Target: a mean nearest-neighbour distance of 2.3884 Å (tolerance 0.0040 Å) for SiGe (wurtzite), to be reached by adjusting the biaxial strain in the (11-20) plane. Method Tersoff, code LAMMPS. The choice of setting is restricted to -2.4, -1.2, 0, +1.2 and +2.4 %.

Starting at 0 % gives 2.3996 Å. The result so far is too high, and stretching a crystal usually moves its atoms apart. This points to -2.4 %. Result: 2.3601 Å. A linear estimate from the last two runs puts the target near -0.7 %. The next run is at -1.2 %, the closest setting available, and gives 2.3797 Å. The search ends without a match. Interpolating linearly between -1.2 % and 0 % puts 2.3884 Å near -0.7 %, but no available setting lies there. -1.2 % comes closest, at 2.3797 Å.